The aim is to find the biaxial strain in the (010) plane that brings the in-plane stress of ScTaO4 (Pc) to 4.210 GPa, within a tolerance of 0.500 GPa. The calculations are carried out with r2SCAN in VASP 6.6.1. The accessible settings are limited to -2, -1, +1 and +2 %, and the answer is therefore confined to these values.

The initial run at +1 % returned 1.956 GPa. Given that more stretching needs more tensile stress, a value that is too low indicates on which side the next setting should lie. Accordingly, +2 % was chosen and gave 4.034 GPa. The target is thus met within the tolerance, and the search concludes.